Using PBEsol in VASP, we search for the biaxial strain in the (0001) plane that brings the density of Ce2SO2 (P-3m1) to 6.27 g/cm³, accepting any result within 0.01 g/cm³. The available settings are 0, +1, +2 and +3 %, and any answer must come from this list.

At 0 %, the starting point, the result is 6.49 g/cm³. Our current value was too high. Physics helps here: stretching a crystal usually lowers its density. That fixes the side of the next setting, +2 %, and the run there gave 6.34 g/cm³. A straight line through the last two runs reaches the target at about +2.9 %. The nearest setting available is +3 %, and it gives 6.27 g/cm³. This result is inside the tolerance, so the search is complete.